The question is at which biaxial strain in the (001) plane the in-plane stress of CdSiP2 (I-42d) reaches -1.6 GPa, to within 0.2 GPa. We answer it by calculation with PBEsol in VASP 6.6.1. The calculations are limited to a fixed set of settings, namely -1.5, -0.75, +0.75 and +1.5 %, and no values in between are available.

A first run at +1.5 % yields 1.4 GPa. The value so far is too high. Since more stretching needs more tensile stress, the next setting should lie on the side this indicates, and so we take +0.75 %, which gives 0.7 GPa. Treating the last two runs as lying on a straight line, the target falls at about -1.71 %. At -1.5 %, the nearest available setting, we find -1.6 GPa. With this the target of -1.6 GPa is reached within the tolerance, and the search ends after three runs.